The minimum optical phonon frequency of Sb2TeSe2 (R-3m) is to be brought to 56.06 cm⁻¹, within 0.10 cm⁻¹. The required biaxial strain in the (0001) plane is found by runs with PBE+D3, done in CP2K. Available settings: 0, +1, +2 and +3 %. No other settings can be run.

At 0 %, a first value of 56.39 cm⁻¹ is obtained.

Too high a value was returned by the first run. That run had been made at an extreme setting. For this reason the remaining candidates all lie on one side, and +1 % is taken next. The result is 56.06 cm⁻¹.

This lies within the tolerance of the target. The search is finished after two runs.